To find which of 10 crystals that contain oxygen reaches a band gap of 3.66 eV within 0.20 eV, the candidates are calculated one after another with Quantum ESPRESSO at the revPBE level.

Previous calculations have established the mean nearest-neighbour distance for each candidate, and the table that follows gathers these results.

| candidate | mean nearest-neighbour distance (Å) |
|---|---|
| TaAlSn2O6 (P4/mmm) | 2.0935 |
| CaHfO3 (cubic perovskite) | 2.2324 |
| SiO2 (I4_1/amd) | 1.7723 |
| ZnAl2O4 (spinel) | 1.9498 |
| Ba2TiPbO6 (Amm2) | 2.1492 |
| SiO2 (P3_221) | 1.6284 |
| HfPbO3 (cubic perovskite) | 2.2660 |
| LaYAl2O6 (R32) | 2.0145 |
| HgGeO3 (R-3c) | 2.0330 |
| LaYO3 (P3m1) | 2.3423 |

Since earlier results for crystals that contain oxygen show that those with a larger mean nearest-neighbour distance mostly have a smaller band gap, the mean nearest-neighbour distance of each candidate offered a guide to where its band gap would lie.

The first calculation, for SiO2 (I4_1/amd), returns 5.76 eV. The value lies above the target, which points to a candidate whose mean nearest-neighbour distance is larger. For HgGeO3, with 2.0330 Å, the result is 0.00 eV. A straight line through the last two results puts the target at a mean nearest-neighbour distance of about 1.8673 Å. Of the remaining candidates, ZnAl2O4 comes nearest with 1.9498 Å, and it gives 3.85 eV. This crystal is therefore the one that was sought, and the search ended there.